To identify which of 12 crystals of space group P4/mmm that contain gold has a phonon-limited resistivity at 300 K of 16.14 μΩ cm, within 0.60 μΩ cm, candidates are calculated singly with PBEsol in the unnamed plane-wave code. The Drude plasma energy of each candidate is known from earlier calculations and is listed below.

| candidate | Drude plasma energy (eV) |
|---|---|
| In4NiAu | 7.053 |
| AuPd | 6.578 |
| InNiAu2 | 5.873 |
| Al3AuRu2 | 5.181 |
| NbAu3 | 6.421 |
| CoAuSn4 | 5.013 |
| AgAu2Sn | 6.970 |
| NiAuSn4 | 6.621 |
| In2Au | 6.908 |
| AgAu | 8.366 |
| In4CuAu | 7.396 |
| InCuAu2 | 8.409 |

In earlier results for crystals of space group P4/mmm that contain gold, the phonon-limited resistivity at 300 K is mostly lower when the Drude plasma energy is higher. This relation is used to select the next candidate.

Candidate 1 is AgAu, and the result is 2.35 μΩ cm.

Too low. Moving to a lower Drude plasma energy, the next candidate is InNiAu2 (5.873 eV), with a result of 16.25 μΩ cm.

The result agrees with the target of 16.14 μΩ cm within the tolerance. The search ends with this crystal.